### The density of TiCoAuMo (P4mm) as a function of biaxial strain in the (001) plane

At which biaxial strain in the (001) plane does the density of TiCoAuMo (P4mm) come to 11.654 g/cm³, within 0.010 g/cm³? We answer this with calculations using PET-OMAD-S in UPET 0.3.1. The settings available for the runs were -1.6, -0.8, 0, +0.8 and +1.6 %, and no others.

The first run, at 0 %, gives 11.524 g/cm³.
The value so far is too low. Since stretching a crystal usually lowers its density, the next setting should lie on the side that corrects this, so we try -1.6 %, which gives 11.683 g/cm³.
Since the results at -1.6 % and 0 % bracket the target, the next run is at -0.8 %, in between. The result is 11.611 g/cm³.
The search ends without a match. The target of 11.654 g/cm³ falls between the results for the neighbouring settings -1.6 % and -0.8 %, but both miss it by more than the tolerance. Of the two, -1.6 % comes closest with 11.683 g/cm³, and a straight line between them meets the target at about -1.28 %.